### Searching among crystals of space group Cm for a chosen minimum direct gap

Among 11 crystals of space group Cm, the task is to identify a crystal whose minimum direct gap equals 2.46 eV within 0.09 eV. Each candidate in turn is calculated with LAK in VASP. The geometries were taken from an earlier relaxation with r2SCAN.

For all candidates the mean atomic mass is available in advance, as shown below.

| candidate | mean atomic mass (u) |
|---|---|
| Al2InBAs4 | 59.9 |
| AlIn5As6 | 87.6 |
| Al2InBN4 | 29.5 |
| ScAl2InS6 | 40.6 |
| Si5Ge6Sn | 57.9 |
| Al6AsP5 | 32.6 |
| La4SeS3O4 | 66.2 |
| ScAlO3 | 24.0 |
| Mg5PbSe3S3 | 55.2 |
| Si11Sn | 35.6 |
| Al2InBP4 | 37.9 |

Earlier results for crystals of space group Cm indicate that a higher mean atomic mass mostly goes together with a smaller minimum direct gap. The choice of candidates was based on this.

As a starting point, ScAl2InS6 is calculated, giving a minimum direct gap of 2.23 eV. As this is below the target, the next candidate is Si11Sn, whose mean atomic mass of 35.6 u is lower. Its calculation yields 0.54 eV. With Si11Sn, the result moved in the direction opposite to the one suggested by the mean atomic mass. The rule of thumb is thus only approximate, and the search proceeds. Since the result lies below the target, the next candidate should have a lower mean atomic mass. This is ScAlO3, with 24.0 u, and its calculation gives 3.77 eV. A straight line through the last two results puts the target at a mean atomic mass of about 28.7 u. Of the remaining candidates, Al2InBN4 comes nearest, with 29.5 u, and it gives 2.85 eV. By a linear estimate from the last two runs, the target lies at a mean atomic mass of about 31.8 u. The calculation for the nearest remaining candidate, Al6AsP5 with 32.6 u, gives 2.50 eV. This crystal therefore meets the target of 2.46 eV, and no further candidates need to be examined.